### The onset of strong absorption of crystals that contain tin and the choice of one crystal to match a target

We searched among 12 crystals that contain tin for one with an onset of strong absorption of 3.2 eV, within 0.1 eV, calculating the onset of strong absorption of one candidate at a time with PBEsol in GPAW. The table below lists the band gap of each candidate, taken from earlier calculations.

\begin{tabular}{lr}
\hline
candidate & band gap (eV) \\
\hline
Ba3SnO4 (Amm2) & 1.5 \\
SiSn6O8 (F-43m) & 1.3 \\
MgSn2SeS2 (I4/mmm) & 0.3 \\
ZnSnP2 (I-42d) & 0.8 \\
TiSnF6 (Fm-3m) & 2.5 \\
TiSnBr6 (Fm-3m) & 1.3 \\
GeSnO4 (I-4) & 2.8 \\
ZrSnPb2O6 (P4/mmm) & 2.3 \\
Mg2SiSnAs4 (I-4) & 1.0 \\
HfSnPb2O6 (P4/mmm) & 2.4 \\
SrSnO3 (Imma) & 1.9 \\
TiSnCl6 (Fm-3m) & 1.5 \\
\hline
\end{tabular}

The choice was guided by earlier results for crystals that contain tin: among them, a larger band gap mostly came with a higher onset of strong absorption.

The search started with MgSn2SeS2. Its onset of strong absorption was 1.3 eV.

The last value fell short of the target, so SrSnO3, with its larger band gap of 1.9 eV, was calculated next, giving 3.2 eV.

The result was within the tolerance of the target, which identified this crystal as the one sought.